The aim was to find the biaxial strain in the (0001) plane for which the mean nearest-neighbour distance of Hf2Ti3N5 (R-3m) equals 2.1666 Å within 0.0007 Å. All runs used CHGNet 0.3.0 in the chgnet package. Calculations are available only at the following settings: -1, 0, +1 and +2 %.

The search started at 0 % with a result of 2.1709 Å. It is known that stretching a crystal usually moves its atoms apart. As the value so far was too high, the search moved to -1 %, where the result was 2.1665 Å. The result is within the tolerance, so no further runs were required.